Goal: a lattice parameter a of 4.1226 Å (within 0.0006 Å) for Ga2SbAs (P3m1), to be reached by adjusting the share of Ga replaced by Al. All runs used LDA in CP2K. Settings available for the runs: 0, 12.5, 50, 75 and 100 %. Nothing in between could be run.

First run at 100 %: 4.1359 Å. The first run had used a setting at one end of the range, and its result was too high. Only settings on one side were left, so 75 % came next. It gave 4.1322 Å.

The last two results, joined by a straight line, put the target near 10 %. The next run was at 12.5 %, the closest available, and gave 4.1238 Å. Fitting a straight line to the last two runs gave about 4 %. The closest setting on hand, 0 %, was run next and gave 4.1210 Å. No setting met the target of 4.1226 Å. The neighbouring settings 0 % and 12.5 % bracketed it, but neither result was within the tolerance. The closest was 12.5 %, with 4.1238 Å. A straight line between the two results reached the target at about 7 %.

All runs described above are listed below in the order they were made.

| share replaced (%) | a (Å) |
|---|---|
| 100 | 4.1359 |
| 75 | 4.1322 |
| 12.5 | 4.1238 |
| 0 | 4.1210 |